This brief records a search for the pressure that brings the volume per atom of CoRuSi4 (R-3m) to 13.151 Å³, to within 0.040 Å³, using PBE as implemented in VASP. Results can be obtained at 0, 3, 6 and 12 GPa. Intermediate or additional settings are not available.

The run at 0 GPa returns 13.964 Å³. At this stage the result is too high. It is known that pressure lowers the volume per atom. The search therefore moves to 6 GPa, where the value is 13.518 Å³. A linear estimate from the last two results places the target near 10.9 GPa. At 12 GPa, the closest setting available, the value is 13.139 Å³. This meets the target within the tolerance. The search concludes after three runs.